Tuning the minimum direct gap of MgZnTe2 (P3m1) by biaxial strain in the (0001) plane

Objective: find the biaxial strain in the (0001) plane at which the minimum direct gap of MgZnTe2 (P3m1) reaches 1.550 eV within 0.003 eV. Each run is an LDA calculation in SIESTA. Runs are available only at the following settings: -2.4, -1.2, 0, +1.2 and +2.4 %.

First run: setting −1.2 %, result 1.542 eV. Result too low. To establish the direction, the next run is at +1.2 %: 1.433 eV. Since the last step increased the deviation, the search moves to −2.4 %, on the other side. It gives 1.555 eV. Result of the search: no suitable setting. The target value 1.550 eV lies between the results for the neighbouring settings −2.4 % and −1.2 %. Of these, −2.4 % is closer, at 1.555 eV. Interpolating linearly between them places the target near −1.9 %.